# Screening crystals that contain tungsten for a prescribed bulk modulus

Which of 14 crystals that contain tungsten has a bulk modulus of 56.42 GPa, within 10.00 GPa? Candidates are calculated one at a time with PBE in the unnamed plane-wave code. The table below gives the volume per atom of each candidate. All values come from earlier calculations.

| candidate | volume per atom (Å³) |
|---|---|
| WMoN2 (P-3m1) | 10.137 |
| WMoC (I-4m2) | 12.450 |
| WPbO4 (I4_1/amd) | 17.960 |
| TaW2N3 (P-6m2) | 10.527 |
| NbVW2 (C2/m) | 15.898 |
| TaW (Cmmm) | 17.024 |
| HfW3O8 (C2/m) | 11.702 |
| Ta3W2C5 (Immm) | 10.907 |
| WO3 (P4/nmm) | 14.327 |
| TaW3O8 (P2/m) | 11.431 |
| W3MoSi8 (Cmmm) | 13.651 |
| SrWO4 (I4_1/amd) | 17.427 |
| WPb2 (P6_422) | 22.767 |
| W2TeO9 (Cmmm) | 15.134 |

Earlier results are available for crystals that contain tungsten. They show that the bulk modulus mostly falls as the volume per atom rises, so a larger volume per atom points to a lower bulk modulus. This guides the selection. For W3MoSi8, the first candidate, the bulk modulus is 214.98 GPa. This result is too high, so the next candidate should have a larger volume per atom. It is WPbO4, with a volume per atom of 17.960 Å³, and gives 60.54 GPa. The result agrees with the target of 56.42 GPa within the tolerance. This crystal is the one looked for.